This section searches 8 crystals that contain gallium for one with a minimum optical phonon frequency of 203 cm⁻¹. A deviation of 6 cm⁻¹ is allowed. Each candidate is calculated separately with PW91 in VASP 6.6.1. For all candidates, the mean atomic mass is already available. The following table lists it.

```
candidate   structure  mean atomic mass (u)
Ga3W           I4/mmm                    98
GaAs         wurtzite                    72
Li3GaPbTe4      P-43m                    90
SrLi3GaTe4      P-43m                    77
ScAl2GaN4       P-42m                    28
AlGaSbAs         P3m1                    73
GaFe3           Fm-3m                    59
GaN          wurtzite                    42
```

Earlier results for crystals that contain gallium show a trend. Those with a higher mean atomic mass mostly have a lower minimum optical phonon frequency. We use this to guide the choice. The first candidate is Ga3W. Its minimum optical phonon frequency comes out as 97 cm⁻¹. The value lies below the target. A crystal with a lower mean atomic mass is therefore next. This is GaAs, at 72 u. The result is 56 cm⁻¹. The rule of thumb did not work for GaAs. Its result moved away from the target. Clearly, the mean atomic mass is not the only factor. The search goes on. Since the value is too low, the search moves to a lower mean atomic mass. The next candidate is ScAl2GaN4, with 28 u. It gives 206 cm⁻¹. This crystal meets the target. No further candidates need to be checked.